Finding the biaxial strain in the (001) plane that gives Pt (fcc) a target density

This search asks at which biaxial strain in the (001) plane the density of Pt (fcc) reaches 21.21 g/cm³, within 0.02 g/cm³. EAM calculations in LAMMPS 22 Jul 2025 answer it. The data set contains runs at -1.2, 0, +1.2 and +2.4 % only.

At 0 %, the first calculation yields 21.51 g/cm³. So far the result is too high. Because stretching a crystal usually lowers its density, the next run uses +1.2 % and obtains 21.36 g/cm³. The last two runs, joined by a straight line, point to about +2.4 %. The closest available setting, +2.4 %, gives 21.21 g/cm³. This value falls within the tolerance of the target, so the search ends here after three runs.